For C (diamond), the biaxial strain in the (001) plane is varied until the isotopically pure lattice thermal conductivity at 300 K comes within 50.00 W/(m K) of 2745.13 W/(m K). All runs use PBEsol in VASP. Calculations can be run at -2, -1, 0, +1 and +2 % and at no other settings.

At +1 %, the first result is 3032.62 W/(m K). The result is too high. With only one point, the direction is unknown. A second run at -1 % gives 3506.88 W/(m K). The next setting comes from a straight line through the last two runs, which gives about +2.2 %. The nearest available choice is +2 %. The run there gives 2779.52 W/(m K). That is within the allowed distance from 2745.13 W/(m K). The search is complete.